Goal: a Debye temperature of 295.61 K, within 6.00 K. Candidates: 12 crystals that contain iron. Method: EAM in LAMMPS, one candidate per run.

Here is the mean nearest-neighbour distance for each candidate, taken from earlier calculations.

```
candidate         mean nearest-neighbour distance (Å)
Fe8Ni3Pt (P-3m1)                                 2.53
Fe7Co5Ni2 (P2/m)                                 2.46
Fe5Co6Pt (Pmmm)                                  2.44
Fe4CoNi4Pt (Pm)                                  2.50
Fe6AgPt (P4/mmm)                                 2.57
FeNiPd2 (P4/mmm)                                 2.64
FeNi2Pt2 (Imm2)                                  2.48
FePt2Mo (P4/mmm)                                 2.66
Fe3CoNiPt (Amm2)                                 2.50
FeCoNi (Amm2)                                    2.51
FePd6Pt (Cmcm)                                   2.69
Fe4Co3Pd (Cmmm)                                  2.47
```

Earlier results for crystals that contain iron give a useful rule. A larger mean nearest-neighbour distance mostly comes with a lower Debye temperature. So the mean nearest-neighbour distance guides the choice.

1. First candidate: FePt2Mo. Result: 243.53 K.
2. Below the target. Next candidate: Fe6AgPt, with a smaller mean nearest-neighbour distance of 2.57 Å. Result: 240.01 K.
3. The result for Fe6AgPt moved away from the target. This goes against the rule of thumb. So mean nearest-neighbour distance is not all that counts. The search goes on. Since the result is too low, we choose a crystal with a smaller mean nearest-neighbour distance. This is Fe4CoNi4Pt, at 2.50 Å. Its result is 335.57 K.
4. From a straight line through the two most recent points, a mean nearest-neighbour distance of about 2.53 Å is expected to meet the target. Among those left, Fe8Ni3Pt (2.53 Å) is nearest, and its result is 297.90 K.

This is the crystal we wanted. It took four runs.